Using PBEsol in SIESTA 5.4.2, we look for the biaxial strain in the (0001) plane that brings the Fermi velocity of Si3C (R3m) to 7.33 ×10⁵ m/s, allowing a tolerance of 0.10 ×10⁵ m/s. It should be kept in mind that the calculations were restricted to -2.4, -1.2, 0, +1.2 and +2.4 %.

We begin at +2.4 %, where the calculation yields 6.70 ×10⁵ m/s. With the extreme setting already giving too low a value, the search can only proceed in one direction. The next run therefore uses 0 %, and the value it gives is 7.90 ×10⁵ m/s. From a linear estimate based on the last two runs, the target should lie near +1.1 %. A run at the nearest available setting, +1.2 %, gives 7.37 ×10⁵ m/s. The value falls within the tolerance, and the search stops here, having used three runs.